The share of Hf replaced by Zr at which Hf3Se2S4 (C2/m) reaches a given volume per atom

Target: a volume per atom of 22.58 Å³ for Hf3Se2S4 (C2/m), within 0.01 Å³. Variable: share of Hf replaced by Zr. Method: PBE+D3(BJ) in the unnamed plane-wave code. Only the following settings are available: 0, 33.3, 66.7 and 100 %.

Start at 100 %. Result: 22.71 Å³. The first run used a setting at one end of the range. Its result was too high. Only settings on one side remain. The next run uses 33.3 % and gives 22.63 Å³. Right direction, too short a step. So 0 % is next. Result: 22.58 Å³. The tolerance is met. The search stops here.